A maximum zone-centre phonon frequency without LO shift of 204.9 cm⁻¹, within 20.0 cm⁻¹, is to be found among 10 crystals of space group P-3m1. Calculations with PBEsol in VASP 6.6.1 are carried out for one candidate at a time. The volume per atom of each candidate is known from earlier calculations and is listed in the table below.

```
candidate  volume per atom (Å³)
Ti2Ni                     14.34
Rb2PtF6                   16.26
Na2PtF6                   12.49
VWC2                       9.80
ScAl2GaO6                  9.98
K2AgCl3                   26.16
InAg                      20.49
BeAl2C2                    9.82
K2PtF6                    14.80
CsRbBr2                   43.24
```

Earlier results for crystals of space group P-3m1 show that those with a larger volume per atom mostly have a lower maximum zone-centre phonon frequency without LO shift. This is used to guide the choice of candidates.

As the first candidate, Na2PtF6 is taken. Its maximum zone-centre phonon frequency without LO shift comes out as 598.5 cm⁻¹.

The value is too high. The next candidate is therefore K2AgCl3, whose volume per atom is larger, at 26.16 Å³, and for which 203.6 cm⁻¹ is obtained.

This crystal is therefore the one that was sought, and the search ends.